Which of 15 crystals that contain phosphorus has a volume per atom of 25.36 Å³, within 0.30 Å³? We calculate the volume per atom with RPBE in GPAW, one candidate at a time.

We do not need to calculate the mean atomic mass. It is known for all candidates:

| candidate | mean atomic mass (u) |
|---|---|
| Al2AsP (F-43m) | 40.0 |
| AlGa2BP4 (Pm) | 37.6 |
| InP (WC type) | 72.9 |
| Ga2InSbP2 (P3m1) | 73.0 |
| Al5GaAs3P3 (Pmm2) | 43.5 |
| Al5GaP6 (Pmm2) | 32.5 |
| Al2AsP (R3m) | 40.0 |
| AlInP2 (P3m1) | 50.9 |
| AlInAsP (P3m1) | 61.9 |
| Li4Zn4As3P (P-43m) | 45.4 |
| InP2N3 (Cm) | 36.5 |
| ScAlGaBP4 (Pm) | 34.5 |
| AlGa2As2P (Imm2) | 57.9 |
| AlInAsP (Pmn2_1) | 61.9 |
| InP (wurtzite) | 72.9 |

Earlier results give us a rule of thumb for crystals that contain phosphorus. When the mean atomic mass is higher, the volume per atom is mostly larger too. This guides which candidate we try.

1. The first candidate is Al2AsP (F-43m). Its volume per atom comes out as 22.67 Å³.
2. That is too low. So next we pick a crystal with a higher mean atomic mass: AlInP2, at 50.9 u. It gives 24.03 Å³.
3. The result is too low. We move to a higher mean atomic mass and take AlGa2As2P (57.9 u). It gives 23.48 Å³.
4. The result for AlGa2As2P moved away from the target. That goes against the rule of thumb. So the mean atomic mass is not all that counts. The search goes on. We are below the target. So we look for a higher mean atomic mass. AlInAsP (P3m1), at 61.9 u, gives 25.52 Å³.

It meets the target within the tolerance. We have found our crystal.